# A worked example: pressure and the lattice parameter a of H5C5N3O (P-1)

The task is to find the pressure at which H5C5N3O (P-1) has a lattice parameter a of 4.8246 Å. A result within 0.0200 Å counts. We use r2SCAN+D3(BJ) in the unnamed plane-wave code. Runs are possible at 0, 2, 4, 6 and 8 GPa, and at no other setting.

We begin with a run at 0 GPa. It returns 5.0515 Å. We are too high at the moment. Recall that pressure usually shortens the lattice parameters. This points us to 4 GPa, which gives 4.8142 Å. This is within the tolerance, and the search ends. In total we made two runs.